## Finding the strain along [001] under uniaxial stress that gives Ba3ZrTi2O9 (Pmm2) a target volume per atom

Here we search for the strain along [001] under uniaxial stress that brings the volume per atom of Ba3ZrTi2O9 (Pmm2) to 13.576 Å³ within 0.020 Å³, using PBEsol in VASP. Keep in mind that runs are possible only at -2, -1, 0, +1 and +2 %.

We start at -1 % and obtain 13.338 Å³. The current value is too low, and since stretching a crystal usually gives it more volume, we choose +1 % for the next run. It yields 13.491 Å³.

Fitting a straight line through the last two results gives about +2.1 %. The next run is at +2 %, as close as we can get, and it gives 13.567 Å³. That is within the tolerance, and the search ends here.